Search over share of In replaced by Ga for a wanted density of In2AsP (P3m1)

Which share of In replaced by Ga gives In2AsP (P3m1) a density of 4.710 g/cm³ within 0.020 g/cm³? Runs with PBE in CP2K answer this. Calculations can be run at 0, 16.7, 66.7, 83.3 and 100 % and at no other settings.

Run 1 at 0 %: 4.928 g/cm³.

16.7 % is tried next, as the first run, made at the outermost setting, came out too high and left settings on one side only. Result: 4.889 g/cm³.

A straight line through the last two results points to about 93 %. The nearest setting, 100 %, gives 4.540 g/cm³.

The last two runs, joined by a straight line, put the target near 59 %. At 66.7 %, the closest setting available: 4.719 g/cm³.

That matches 4.710 g/cm³ within tolerance, and the search stops here, after four runs.